The aim is to identify, among 11 crystals that contain gallium, one with a band gap of 0.98 eV within 0.04 eV. The candidates are calculated one after the other with PBEsol in GPAW. The crystal structures had been relaxed beforehand with rVV10. The candidates are listed below together with their mean atomic mass, which is already known.

```
candidate       structure  mean atomic mass (u)
TiGaCl6                R3                 41.29
ScGaGe2Se5           P3m1                 72.75
AlGa2N3              Fmm2                 34.74
Sc2GaInGe4Te10       P3m1                102.28
Ga2InN3              Fmm2                 49.38
GaInGe2Se5           P3m1                 80.52
GaInBN3              Amm2                 39.56
GaGe2BiSe5           P3m1                 90.98
AlGa4InN6            Cmm2                 42.06
AlGaBN3              Amm2                 24.92
ScGaGe2Te5           P3m1                 99.77
```

The choice is guided by a trend seen in earlier results for crystals that contain gallium: among them, a higher mean atomic mass mostly goes with a smaller band gap.

The first candidate is AlGaBN3, for which a band gap of 2.04 eV is obtained. This result is too high, so a crystal with a higher mean atomic mass is taken next: ScGaGe2Se5, with a mean atomic mass of 72.75 u. It gives 0.00 eV. From a straight line through the two most recent results, a mean atomic mass of about 49.77 u is expected to meet the target. The next candidate is Ga2InN3, whose mean atomic mass of 49.38 u comes closest, and the result is 0.00 eV. A crystal with a lower mean atomic mass is needed because the last value is too low. The choice falls on AlGa2N3 (mean atomic mass 34.74 u), which gives 1.00 eV. Since this value lies within the tolerance, the crystal is identified as the one that was sought, four runs having been made in all.